Finding the biaxial strain in the (001) plane that gives MgGa2GeN4 (I-4) a chosen volume per atom

At which biaxial strain in the (001) plane does the volume per atom of MgGa2GeN4 (I-4) come to 11.675 Å³, within 0.010 Å³? We answer this with PBEsol calculations in VASP. The search is limited to the settings -0.75, 0, +0.75 and +1.5 %.

We start at 0 %. The result is 11.523 Å³. The value so far is too low. We know that stretching a crystal usually gives it more volume. The next setting is therefore +0.75 %. It gives 11.600 Å³. Draw a straight line through the last two points. It meets the target near +1.48 %. At +1.5 %, the closest setting, we get 11.672 Å³. The result is close enough to 11.675 Å³. No further run is needed.